Target: uniaxial stress of 2.965 GPa for TiO2 (P4_2/mnm), within 0.300 GPa. Setting to vary: strain along [100] under uniaxial stress. Calculations with Buckingham in LAMMPS 22 Jul 2025. We can compute at -2, -1, +1 and +2 % and at no other settings.

First calculation at -2 % gives -2.998 GPa. Value too low at this point. More stretching needs more tensile stress, so we try +1 % next. The run gives 1.530 GPa. From a straight line through the last two results: about +2.0 %. Nearest setting, +2 %, gives 3.128 GPa. The result is within the tolerance. The search is finished after three runs.